We have 8 crystals that contain tin, and we want the one whose shear modulus comes to 93 GPa, give or take 4 GPa. Each candidate gets its own PBEsol calculation in VASP 6.6.1. Each candidate's formation energy is already known from earlier calculations, and the table collects them:

```
candidate,formation energy (eV/atom)
Zn3Sn (Cu3Au type),0.13
ZrSi2SnO8 (I-4m2),-2.73
SiGeSn2O8 (Immm),-1.95
Si7Ge8Sn (P-4m2),0.04
InNiSn (half-Heusler),-0.23
BaTi2SnO6 (Fm-3m),-2.76
LiCdPdSn (F-43m),-0.48
GeSnSe4 (I-4),-0.24
```

Earlier results give a useful rule for crystals that contain tin: where the formation energy is higher, the shear modulus is mostly lower. We let this guide the choice. We start with LiCdPdSn, and its shear modulus comes out as 29 GPa. With the value below the target, ZrSi2SnO8 is tried next for its lower formation energy of -2.73 eV/atom. The result is 95 GPa. This result is close enough to 93 GPa, which makes it the crystal we were after.